Finding the strain along [0001] under uniaxial stress that gives InSe (R3m) a chosen volume per atom

Using optB88-vdW in CP2K 2026.2, we search for the strain along [0001] under uniaxial stress that gives InSe (R3m) a volume per atom of 31.379 Å³, within 0.050 Å³. The choice is limited to 0, +1, +2 and +3 %, because runs were possible only at these settings.

The first run, at 0 %, gives 30.850 Å³. Up to this point the value was too low. It is known that stretching a crystal usually gives it more volume, so the search moved to +2 % and obtained 31.283 Å³. The value approached the target but did not reach it, so +3 % is tried next and gives 31.517 Å³. Settings +2 % and +3 % are neighbours, and their results bracket 31.379 Å³. Since neither result falls within the tolerance, no setting was found. The closest result, 31.283 Å³, belongs to +2 %. A linear estimate places the target at about +2.4 %.